The task is to find the strain along [010] under uniaxial stress at which the volume per atom of MnFe3Ge8 (C222) reaches 13.507 Å³, within 0.020 Å³. This is determined by calculations with LDA in the unnamed plane-wave code. Settings other than -2, -1, 0, +1 and +2 % cannot be run.

At 0 %, the calculated value is 13.398 Å³. Stretching a crystal usually gives it more volume, and the value so far is too low. The next run accordingly uses +1 % and yields 13.473 Å³. The change was in the right direction but too small. A run further on, at +2 %, yields 13.551 Å³. No setting satisfies the tolerance. The neighbouring settings +1 % and +2 % bracket the target of 13.507 Å³, and of these +1 % comes closest, with 13.473 Å³. Interpolating linearly between them places 13.507 Å³ at about +1.4 %.

All runs are summarised below in the order of execution.

```
strain (%)  volume per atom (Å³)
0                         13.398
1                         13.473
2                         13.551
```